The task is to find which of 12 crystals that contain rhodium has a mean nearest-neighbour distance of 2.532 Å, to within 0.020 Å. We work through the candidates one by one. The calculations use PBE in Quantum ESPRESSO.

The following table lists the mean atomic mass of the candidates, which is already known.

| candidate | structure | mean atomic mass (u) |
|---|---|---|
| Al2CuRh | P4mm | 55.10 |
| MgRhP2 | R3m | 47.29 |
| AlAgRhRu | F-43m | 84.71 |
| TiRh3 | Cu3Au type | 89.15 |
| PtRh | R-3m | 149.00 |
| CdRh2Ge2Pb | Cm | 111.78 |
| LiAl2Rh | Heusler | 40.95 |
| AlCu2Rh | P4/mmm | 64.25 |
| RhRu3 | R-3m | 101.53 |
| LiRhO2 | Fd-3m | 35.46 |
| Ni2Rh | CdI2 type | 73.43 |
| Al4Fe2CoRh | P4/mmm | 47.68 |

Earlier results for crystals that contain rhodium show a trend. Those with a higher mean atomic mass mostly have a larger mean nearest-neighbour distance. I used this to choose the next candidate.

We start with PtRh. The result is 2.752 Å.

This is too high. So we pick a crystal with a lower mean atomic mass: CdRh2Ge2Pb, with 111.78 u. It gives 2.680 Å.

The value is too high, so the next crystal needs a lower mean atomic mass. We try AlAgRhRu (84.71 u) and get 2.679 Å.

The result is above the target. The next candidate should have a lower mean atomic mass. We choose Al2CuRh, at 55.10 u. It gives 2.534 Å.

The value is close enough to 2.532 Å. This crystal is the answer.